### Si6SnC7 (R3m): locating a target strain normal to the plane as a function of biaxial strain in the (11-20) plane

For Si6SnC7 (R3m), the biaxial strain in the (11-20) plane yielding a strain normal to the plane of -0.60 % to within 0.07 % is sought. PBE calculations with VASP 6.6.1 are used for this purpose. The accessible settings were limited to -2, -1, +1 and +2 %, and no intermediate values were considered.

The first run, at -2 %, gives 0.82 %. Because a crystal that is stretched in a plane usually gets thinner across it and the current value was too high, -1 % was chosen for the next run, giving 0.38 %. The target is estimated at roughly +1.2 % by a straight line through the last two points. The calculation is performed at the nearest available setting, +1 %, giving -0.33 %. A straight line through the last two runs reaches the target at about +1.8 %. The nearest available setting, +2 %, gives -0.61 %. This result is within the tolerance, so the search was concluded.